Share of Ge replaced by Sn as a means of setting the lattice parameter a of Si7Ge (Cmm2)

At what share of Ge replaced by Sn does the lattice parameter a of Si7Ge (Cmm2) reach 3.926 Å, within 0.004 Å? We answer this with PET-MAD-S 1.6 calculations in UPET 0.3.1. Runs are limited to 0, 33.3, 66.7 and 100 %, and no intermediate settings are available.

Starting at 0 %, we obtain 3.853 Å. At the extreme setting used first, the value was too low. Settings on one side are therefore the only ones left, and 33.3 % was tried next. It gave 3.881 Å. A straight line through the last two runs reaches the target at about 87 %. The nearest available setting is 100 %, which gives 3.924 Å. This value, 3.924 Å at 100 %, meets the target of 3.926 Å, so three runs were sufficient.